Finding the pressure that gives Zr2Ge2TeO (P4mm) the wanted lattice parameter c

We searched for the pressure that brings the lattice parameter c of Zr2Ge2TeO (P4mm) to 8.83 Å within 0.01 Å, calculating each setting with MACE-MPA-0 in MACE. The available runs are restricted to 0, 2.5, 5, 7.5 and 10 GPa, and intermediate settings were not computed.

We started at 0 GPa, which gives 8.97 Å. It is known that pressure usually shortens the lattice parameters. As the value so far is too high, the search turned to 5 GPa, where the result was 8.88 Å.

By a linear estimate from the last two results the target lies near 7.8 GPa, so the next run was at 7.5 GPa, the closest available, giving 8.84 Å. The target, 8.83 Å, is thus reached within the tolerance after three runs, and the search ends.